At which share of Sc replaced by Y does the Poisson's ratio of ScN (rock salt) reach 0.1964, within 0.0001? I ran PBEsol calculations in SIESTA 5.4.2 to find out. For this check, the available settings are 0, 25, 50, 75 and 100 %, so the answer has to come from one of those.

The first calculation, at 0 %, gives 0.1835.

The value from the first run is too low, and that run used the end setting of the range. So the only settings worth trying are on the opposite side. With 50 % the result is 0.1934.

Drawing a straight line through the last two results puts the target near 65 %. I ran the nearest setting, 75 %, and got 0.1965.

Good enough. The search ends here, after three runs in total.